This section searches 12 crystals that contain indium for one whose Debye temperature is 311 K, within 10 K. Each candidate is calculated in turn with PET-OMat-S in UPET 0.3.1. For each candidate, the mean nearest-neighbour distance is already known from earlier calculations and is given below.

| candidate | structure | mean nearest-neighbour distance (Å) |
|---|---|---|
| Ga2In4Sb3As3 | P-4m2 | 2.668 |
| Al4In2BiAs4P | P3m1 | 2.522 |
| InBi2N3 | P-3m1 | 2.485 |
| MgIn3Pt2 | R3m | 2.759 |
| In2Ni3Sn2 | C2/m | 2.618 |
| Sc6Al3Ga2InN12 | P-1 | 2.150 |
| Al5InAs2N4 | Cm | 2.041 |
| In3CuAu2Sn6 | P-3m1 | 2.866 |
| Al2InAs2N | Imm2 | 2.276 |
| In12FeOs3 | Amm2 | 2.675 |
| In4CdP4Se | R3m | 2.579 |
| In2Pd9Sn | P-3m1 | 2.847 |

Since earlier results for crystals that contain indium show that those with a larger mean nearest-neighbour distance mostly have a lower Debye temperature, the mean nearest-neighbour distance of each candidate offered a guide to where its Debye temperature would lie. In12FeOs3 is calculated first. Its Debye temperature is 271 K. This is too low, so a crystal with a smaller mean nearest-neighbour distance is next: In2Ni3Sn2, whose mean nearest-neighbour distance is 2.618 Å. It gives 276 K. The last two results, joined by a straight line, point to a mean nearest-neighbour distance of about 2.219 Å. Running Al2InAs2N (2.276 Å), the nearest remaining, gives 352 K. According to a straight line through the last two results, a mean nearest-neighbour distance of about 2.460 Å should meet the target. The closest of the remaining crystals is InBi2N3, with 2.485 Å, which gives 306 K. The search ends here, as this crystal is the one that was looked for.